Our task is to find the share of Hf replaced by Sc that brings the volume per atom of HfN (rock salt) to 11.217 Å³, within 0.020 Å³. Each trial is a calculation with PET-MAD-S 1.6, run in UPET. The available settings are limited to 0, 25, 50, 75 and 100 %. Other settings cannot be computed.

At 75 %, the starting point, the value comes out as 11.323 Å³. The result is too high, but one point alone does not show the direction. A second run at 25 % gives 11.545 Å³. Drawing a straight line through the last two results, we expect the target near 99 %. We run at 100 %, the closest setting available, and obtain 11.226 Å³. We are now within the tolerance, and the search is complete.